Target: a mean nearest-neighbour distance of 2.458 Å for Si2Ge2Sn (Cm), within 0.001 Å. Variable: biaxial strain in the (001) plane. Method: SevenNet-0 in SevenNet. For this search, runs are limited to 0, +0.5, +1 and +1.5 %.

At +1 %, the first calculation yields 2.455 Å.

So far the result is too low. It is known that stretching a crystal usually moves its atoms apart. The next setting is therefore +1.5 %, and it yields 2.458 Å. That lies within the tolerance, so no further run is needed. Total: two runs.